Which of 10 films with (10-10) faces has a surface energy of 0.31 J/m², within 0.05 J/m²? Candidates are calculated one after another with PET-OMat-S+D3(BJ), run in UPET. Values of mean nearest-neighbour distance from earlier calculations are given for each candidate in the table below.

| candidate | crystal structure | film | mean nearest-neighbour distance (Å) |
|---|---|---|---|
| AlInSe3(10-10) | R32 | 3.9 Å | 2.502 |
| LiMgP(10-10) | P-62m | 11.3 Å | 2.491 |
| InCuO2(10-10) | R-3m | 5.7 Å | 1.874 |
| ZnO(10-10) | wurtzite | 8.4 Å | 1.920 |
| AlAs(10-10) | wurtzite | 10.4 Å | 2.424 |
| GaAs(10-10) | wurtzite | 3.5 Å | 2.421 |
| ScAlN2(10-10) | R-3m | 5.2 Å | 1.945 |
| CdTe(10-10) | wurtzite | 16.2 Å | 2.799 |
| AlGa2In3N6(10-10) | P31m | 5.1 Å | 1.937 |
| BaNaBi(10-10) | P-62m | 14.8 Å | 3.353 |

Previous results for films with (10-10) faces indicate that a larger mean nearest-neighbour distance mostly comes with a lower surface energy. Candidates were chosen with this in mind.

The search starts with AlAs(10-10), for which a surface energy of 0.87 J/m² is obtained.

Too high. Next comes CdTe(10-10), whose mean nearest-neighbour distance is larger (2.799 Å). Result: 0.33 J/m².

This crystal is the one sought, and the search ends.